The aim is to find the biaxial strain in the (001) plane at which the mean nearest-neighbour distance of AlInAsP (Pmm2) reaches 2.5008 Å, to within 0.0030 Å. Calculations with PBE in GPAW are used for this. The available settings are limited to -3, -1.5, 0, +1.5 and +3 %.

At 0 %, the first result is 2.4757 Å. +1.5 % is chosen next because the value is too low and stretching a crystal usually moves its atoms apart. It gives 2.4889 Å.

Drawing a straight line through the last two results gives about +2.9 %, so the next run is at +3 %, the nearest setting. It gives 2.5022 Å. That meets the target of 2.5008 Å within the tolerance, and the search stops after three runs.